### Crystals that contain copper screened for a target minimum direct gap

We look for a crystal with a minimum direct gap of 2.120 eV, within 0.090 eV, among 8 crystals that contain copper. Candidates are calculated one at a time with HSE06, using VASP 6.6.1.

Earlier calculations give the mean nearest-neighbour distance of each candidate, as listed below.

| candidate | structure | mean nearest-neighbour distance (Å) |
|---|---|---|
| NbCu3Te4 | I-42m | 2.605 |
| CaCu2O2 | I4_1/amd | 1.936 |
| Al3CuAs2Se2 | P-4m2 | 2.437 |
| AlCuO2 | P6_3/mmc | 1.876 |
| GaInCuAgSe4 | I-4 | 2.481 |
| Mg2InCuS4 | I-42m | 2.400 |
| ScCuS2 | R-3m | 2.253 |
| In2CuAsSe2 | I-4m2 | 2.538 |

For crystals that contain copper, earlier results indicate that the minimum direct gap is mostly smaller where the mean nearest-neighbour distance is larger. The choice of candidates follows this trend.

A first calculation for GaInCuAgSe4 gives a minimum direct gap of 1.069 eV. The result is below the target. We therefore move to a crystal with a smaller mean nearest-neighbour distance, namely ScCuS2 (2.253 Å), which gives 3.225 eV. A linear estimate from the last two results places the target near a mean nearest-neighbour distance of 2.370 Å. The closest remaining candidate is Mg2InCuS4 (2.400 Å), which gives 2.494 eV. A linear estimate puts the target at a mean nearest-neighbour distance of about 2.475 Å. Of the remaining crystals, Al3CuAs2Se2 comes closest with 2.437 Å, and its calculation gives 2.080 eV. This is the crystal the search was looking for.